The target is a volume per atom of 14.325 Å³ for BaHf2PbO6 (Pmm2), to within 0.008 Å³. Runs with SCAN in VASP 6.6.1 at different values of the strain along [001] under uniaxial stress are used to locate it. The available settings for this search are 0, +0.8, +1.6 and +2.4 %, so the answer has to be taken from these alone.

The first run, at 0 %, gives 14.161 Å³. With the value too low, the choice of the next setting follows from the fact that stretching a crystal usually gives it more volume. Accordingly, +1.6 % is tried next, and it yields 14.269 Å³. Based on a linear estimate through the last two runs, the target should lie at about +2.43 %. At +2.4 %, the nearest available setting, the result is 14.324 Å³. The search is therefore complete after three runs.